## Finding a crystal with a chosen band gap among crystals that contain sulfur

The aim is to find, among 10 crystals that contain sulfur, one whose band gap comes to 0.446 eV, within 0.050 eV. I ran WC in FLEUR MaX-R8.1 for one candidate at a time. All structures come from an earlier relaxation with r2SCAN, and I used them as they were.

Each candidate is listed below with its mean atomic mass, known in advance.

```
candidate         structure  mean atomic mass (u)
K3SF                  Pm-3m                 33.67
Mg3Ag2P2S            P4/mmm                 47.83
GaCuS2                 R-3m                 49.35
Cd2SeS               P4/mmm                 83.96
NbInCS                  R3m                 62.95
Sn2PbS3               P-3m1                 90.13
Ge2SeS               P4/mmm                 64.07
AlCuS2             P6_3/mmc                 38.66
BaZrS3     cubic perovskite                 64.95
HgPbSeS              P4/mmm                129.71
```

In my earlier results for crystals that contain sulfur, those with a higher mean atomic mass mostly have a smaller band gap. I used this to guide the choice, but only within crystals that contain sulfur.

The first candidate was NbInCS. Its band gap came out as 0.545 eV.

The value lies above the target, so I went on to BaZrS3, whose mean atomic mass is higher (64.95 u). It gave 0.430 eV.

With this result within the tolerance, the search is over after two runs, and this is the crystal I was after.